The task is to find, among 13 crystals with the zinc-blende structure, one with a lattice parameter a within 0.070 Å of 5.382 Å. Each candidate requires a separate r2SCAN calculation in VASP 6.6.1.

The mean atomic mass of each candidate is already known and is listed below.

| candidate | mean atomic mass (u) |
|---|---|
| HgTe | 164.09 |
| SiSe | 53.53 |
| AgCl | 71.66 |
| TiTe | 87.73 |
| AlN | 20.49 |
| CaO | 28.04 |
| SnO | 67.35 |
| BN | 12.41 |
| GaN | 41.87 |
| BeS | 20.54 |
| NaCl | 29.22 |
| ZnS | 48.72 |
| LiCl | 21.20 |

Earlier results for crystals with the zinc-blende structure show that those with a higher mean atomic mass mostly have a larger lattice parameter a. This guides the choice of the next candidate.

The first candidate is SiSe, with a lattice parameter a of 6.124 Å. Since the value lies above the target, AlN is chosen for its lower mean atomic mass of 20.49 u. It yields 4.367 Å. A straight line through the last two results puts the target at a mean atomic mass of about 39.58 u. Of the crystals left, GaN comes nearest, with 41.87 u, and gives 4.507 Å. Since the value lies below the target, ZnS is chosen for its higher mean atomic mass of 48.72 u. It yields 5.389 Å. This crystal is the one sought, and the search ends after four runs.